For TiVO4 (Cmmm), we seek the strain along [001] under uniaxial stress that brings the mean nearest-neighbour distance to 1.9166 Å, allowing a deviation of 0.0010 Å. The values come from VASP 6.6.1 calculations with PBE. Calculations are available at -3, -2, -1 and 0 % and at no other settings.

A first calculation is made at -2 % and returns 1.9232 Å. The value so far is too high. Since stretching a crystal usually moves its atoms apart, the next setting is -3 %, which gives 1.9170 Å. Since this falls within the tolerance, the search is complete.